## Selecting from crystals that contain copper by formation energy

Among 11 crystals that contain copper, the search is for one with a formation energy of −0.1731 eV/atom within 0.0300 eV/atom, using PBEsol calculations in VASP 6.6.1, one candidate at a time.

The table below lists the mean nearest-neighbour distance for each candidate, taken from earlier calculations.

| candidate | structure | mean nearest-neighbour distance (Å) |
|---|---|---|
| Cu6AuPd | Fm-3m | 2.61 |
| AlCuSn | I4mm | 2.68 |
| CoCuRh4O8 | F-43m | 1.98 |
| Cu2HgSiTe4 | Aem2 | 2.58 |
| AlCu2Ir | R3m | 2.46 |
| AlCu2Ag2 | R3m | 2.61 |
| CuPtIrRu | P4mm | 2.63 |
| Sc2CuAgS4 | I-42m | 2.35 |
| Zn2Cu3Pd | P-3m1 | 2.47 |
| TiAlCuPt | P4mm | 2.58 |
| In2CuP | Cmcm | 2.51 |

In earlier results for crystals that contain copper, the formation energy is mostly higher where the mean nearest-neighbour distance is larger. This is used to choose the next candidate.

A first calculation, for AlCu2Ag2, yields a formation energy of 0.0175 eV/atom. The value lies above the target, so the search turns to a smaller mean nearest-neighbour distance and takes Zn2Cu3Pd, at 2.47 Å. This gives −0.1619 eV/atom. Its value matches the target of −0.1731 eV/atom within the tolerance, so the search ends here.